# Determination of the strain along [001] under uniaxial stress at which Zr3Hf2Ti2N7 (C2/m) attains a target volume per atom

The strain along [001] under uniaxial stress at which the volume per atom of Zr3Hf2Ti2N7 (C2/m) reaches 10.95 Å³, within 0.01 Å³, was sought by calculations at the PBEsol level with VASP 6.6.1. Only the settings -3, -2, -1 and 0 % can be used for the runs.

The search was started at 0 %. The result was 11.03 Å³. So far the result is too high. It is known that stretching a crystal usually gives it more volume. Accordingly, -2 % is chosen as the next setting, and 10.91 Å³ is obtained. According to a straight line through the last two runs, the target lies at about -1.3 %. The closest setting available, -1 %, gave 10.97 Å³. Between -2 % and -1 %, which are neighbours among the available settings, the target of 10.95 Å³ is passed, but neither of their results falls within the tolerance. The result closest to the target is that of -1 %, with 10.97 Å³. By a straight line between the two results, the target would be reached at about -1.3 %.